Which value of the biaxial strain in the (0001) plane brings Sc3Ga2InN6 (P3m1) to the wanted band gap

I wanted to find the biaxial strain in the (0001) plane at which Sc3Ga2InN6 (P3m1) has a band gap of 1.42 eV (tolerance 0.02 eV), so I ran the unnamed code with r2SCAN+rVV10+SOC at several settings. The settings available to me are -3.6, -2.4, -1.2 and 0 %, and nothing in between.

Starting at 0 %, I got a value of 1.47 eV. The value from my first run was too high, and that run had used the last setting available in that direction. That left one side only, so I tried -2.4 % and got 1.27 eV. The results at -2.4 % and 0 % enclose the target, and a run at -1.2 % between them gave 1.41 eV. Close enough to the target, so I stopped here.